## Tuning the mean nearest-neighbour distance of La2AlFeO6 (P4/mmm) through the pressure

The question was which pressure brings the mean nearest-neighbour distance of La2AlFeO6 (P4/mmm) to 2.065 Å, give or take 0.001 Å. I answered it with MACE-MPA-0 runs in MACE. We can only run it at 0, 1.5, 3, 4.5 and 6 GPa.

I began with a run at 0 GPa. It came out at 2.075 Å.

The value so far is too high. We know that pressure usually brings the atoms closer together. So I tried 3 GPa next. It gives 2.065 Å.

This lies within the tolerance of the target. The search took two runs.